### On the share of Al replaced by Ga required for a given band gap of Al2O3 (R-3c)

To find the share of Al replaced by Ga at which Al2O3 (R-3c) has a band gap of 6.8 eV (within 0.2 eV), I ran a series of HSE06 calculations in VASP 6.6.1. Runs are possible at 0, 25, 50, 75 and 100 % and at no other settings.

At 50 %, the calculation gives 5.9 eV. Too low, but with only one run the direction is unknown. A run at 0 % gave 8.2 eV. A straight line through the last two runs reaches the target at about 30 %. The nearest available setting is 25 %, which gave 6.9 eV. The result is within the tolerance, which ends the search after three runs.